Looking through crystals with the zinc-blende structure for the target band gap

We go through 10 crystals with the zinc-blende structure one at a time, computing the band gap with MS2 in VASP, until one lands within 0.07 eV of 0.91 eV. We take structures that were relaxed beforehand with PBEsol, not with the method of these calculations.

Known beforehand for all candidates, the mean atomic mass is:

| candidate | mean atomic mass (u) |
|---|---|
| SiGe | 50 |
| CdSe | 96 |
| AlAs | 51 |
| MnAs | 65 |
| CdS | 72 |
| SiC | 20 |
| TaC | 96 |
| HgSe | 140 |
| HfC | 95 |
| CrSb | 87 |

Among crystals with the zinc-blende structure, a higher mean atomic mass mostly goes with a smaller band gap, according to earlier results. The search uses this to pick candidates.

The calculation for MnAs, our first pick, gives 0.00 eV. Since the value is too low, we try SiC, which has a lower mean atomic mass (20 u). Result: 1.67 eV. Linear estimate: a mean atomic mass of about 40 u. Nearest remaining candidate: SiGe (50 u). Result: 0.94 eV. That matches 0.91 eV, and the search ends with this crystal after three runs.